### Al4SbAs2P (R3m): setting the volume per atom by strain along [0001] under uniaxial stress

The question is which strain along [0001] under uniaxial stress brings the volume per atom of Al4SbAs2P (R3m) to 23.948 Å³, within 0.010 Å³. Calculations with r2SCAN in VASP answer it. The set of possible settings is limited to -0.5, 0, +0.5 and +1 %.

The first run, at 0 %, gives 23.800 Å³. The value so far is too low. It is known that stretching a crystal usually gives it more volume. This points to +1 %. The run there gave 23.944 Å³. This matches the target within the tolerance. The search ends here.